**Searching among crystals of space group Cmcm for a target volume per atom**

Using PBEsol in GPAW, we calculate the volume per atom of 12 crystals of space group Cmcm one at a time until one comes to 18.0 Å³, within 0.8 Å³.

The mean atomic mass is already known for every candidate and is listed below.

\begin{tabular}{lr}
\hline
candidate & mean atomic mass (u) \\
\hline
Ca2AuN & 72.8 \\
SrBiClO2 & 72.8 \\
CsAg2BrCl2 & 83.2 \\
NbV2C & 51.7 \\
Li2AuCl3 & 52.9 \\
BiPO4 & 50.7 \\
CdAgAsO4 & 51.3 \\
GeH4 & 15.3 \\
MgTeO4 & 36.0 \\
HfPt & 186.8 \\
SrPb & 147.4 \\
Al3Sb2As & 66.6 \\
\hline
\end{tabular}

For crystals of space group Cmcm, previous results suggest that the volume per atom is mostly larger where the mean atomic mass is higher. The choice is guided by this.

1. Our first choice is NbV2C. Its volume per atom is 11.6 Å³.
2. The value is below the target, so we turn to a crystal with a higher mean atomic mass. For CsAg2BrCl2, at 83.2 u, the result is 30.4 Å³.
3. Fitting a straight line to the last two results gives a mean atomic mass of about 62.4 u for the target. The best match left is Al3Sb2As, with 66.6 u, and it gives 21.3 Å³.
4. A straight line through the last two results puts the target at a mean atomic mass of about 60.6 u. Of the candidates left, Li2AuCl3 comes nearest (52.9 u), and it gives 18.4 Å³.

This is the crystal we were looking for, and the search ends here.